In this example, the question is at which pressure the lattice parameter a of In2O3 (Ia-3) reaches 10.166 Å, within 0.010 Å. To answer it, we run calculations with MACE-MPA-0 in MACE 0.3.16. You cannot pick any value you like here. Runs are possible at 0, 3, 6, 9 and 12 GPa, and at no other settings.

Our first try is at 9 GPa, and it gives 10.116 Å. So far the value is too low. Since pressure usually shortens the lattice parameters, the next setting should lie on the side this points to, so we try 3 GPa. It gives 10.232 Å. From the last two runs, a linear estimate puts the target at roughly 6.4 GPa. We take 6 GPa, the nearest available setting, and obtain 10.171 Å. Here the result matches the target of 10.166 Å within the tolerance, and the search ends.